# Choice of share of As replaced by Se for a required maximum gap near the Fermi level in Ga3AlAs4 (Cm)

We need the share of As replaced by Se that brings the maximum gap near the Fermi level of Ga3AlAs4 (Cm) to 1.115 eV, within 0.030 eV. Runs are made with r2SCAN in VASP 6.6.1. We can run at 0, 6.25, 12.5 and 25 % and at no other setting.

The first run is at 12.5 %. It gives 0.986 eV. Too low, and one point cannot show the trend. Second run at 6.25 %: 1.005 eV. Right direction, too small a step. We go on to 0 %. Result: 1.106 eV. This falls within the tolerance, and the search is done.

Table of all runs, in the order performed:

```
share replaced (%)  max. gap near the Fermi level (eV)
12.5                                             0.986
6.25                                             1.005
0                                                1.106
```